For 11 crystals that contain indium, the mean nearest-neighbour distance is not yet known. The crystal that reaches 2.462 Å, within 0.003 Å, is located by calculating the candidates successively with GFN1-xTB in tblite 0.8.0. Each candidate is listed below with its mean atomic mass, a quantity already known:

```
candidate      structure  mean atomic mass (u)
In5As2P3             R3m                  81.7
Ga2In3As4P           R3m                  81.5
AlIn4P4N             R3m                  62.4
GaInAsP             Pmm2                  72.6
Ga2In3P5            Imm2                  63.9
GaInAs2             Pmm2                  83.6
GaInP2              Amm2                  61.6
AlGa4In3P8            Pm                  56.1
Ga2InAs3            P3m1                  79.8
GaIn2AsP2          I-4m2                  72.7
Al4Ga3InAs2P6         Cm                  48.0
```

The choice follows a trend seen in earlier results for crystals that contain indium, in which a higher mean atomic mass mostly goes with a larger mean nearest-neighbour distance. For GaInAsP, the first candidate, the calculation yields 2.496 Å. A lower mean atomic mass is called for, as the last value was too high. For Ga2In3P5, with a mean atomic mass of 63.9 u, the calculation gives 2.470 Å. A straight line through the last two results places the target at a mean atomic mass of about 61.2 u. Of the remaining candidates, GaInP2 comes nearest (61.6 u), and it gives 2.461 Å. Its value lies within the tolerance, and this crystal is accordingly the one that was sought. The search required three runs.